Out of 8 crystals with the spinel structure that contain oxygen, one is sought whose minimum direct gap equals 3.4 eV within 0.1 eV. The minimum direct gap is computed candidate by candidate with r2SCAN in GPAW.

The mean nearest-neighbour distance of every candidate is known from earlier calculations. The following table collects these values.

```
candidate,mean nearest-neighbour distance (Å)
CaCo2O4,1.973
MgGa2O4,1.981
MgAl2O4,1.926
MnGa2O4,2.014
ZnRh2O4,2.009
CdAl2O4,1.968
CdRh2O4,2.081
MnAl2O4,1.942
```

For crystals with the spinel structure that contain oxygen, the minimum direct gap has mostly decreased as the mean nearest-neighbour distance increased in earlier results. The choice of the next candidate follows this pattern.

CaCo2O4 is calculated first. The result is 1.8 eV. The value falls short of the target, so the search moves to a smaller mean nearest-neighbour distance. The next candidate, MgAl2O4, has 1.926 Å. It yields 6.2 eV. Drawing a straight line through the two latest results gives a mean nearest-neighbour distance of roughly 1.956 Å. Among those left, CdAl2O4 lies nearest, at 1.968 Å. It yields 3.4 eV. With this result the sought crystal is found. The search is complete.